Finding the biaxial strain in the (001) plane at which HgSe (zinc blende) reaches the wanted mean nearest-neighbour distance

At what biaxial strain in the (001) plane does the mean nearest-neighbour distance of HgSe (zinc blende) come to 2.6857 Å, within 0.0010 Å? The runs below, done with PBEsol in CP2K, answer this. Keep in mind that we can run it at 0, +1.5, +3 and +4.5 %, and at no other setting.

The first run, at 0 %, gave 2.6726 Å.
The value so far is too low. Since stretching a crystal usually moves its atoms apart, the next setting belongs on the side that corrects this, so I tried +1.5 %, which gives 2.6790 Å.
A linear estimate from the last two runs gives about +3.1 %. The next run was therefore at +3 %, the nearest available setting, with a result of 2.6862 Å.
That meets the target within the tolerance, so there was no need to go further. In all, the search used three runs.

I have collected all of these runs in the table below, kept in the order in which they were made.

| strain (%) | mean nearest-neighbour distance (Å) |
|---|---|
| 0 | 2.6726 |
| 1.5 | 2.6790 |
| 3 | 2.6862 |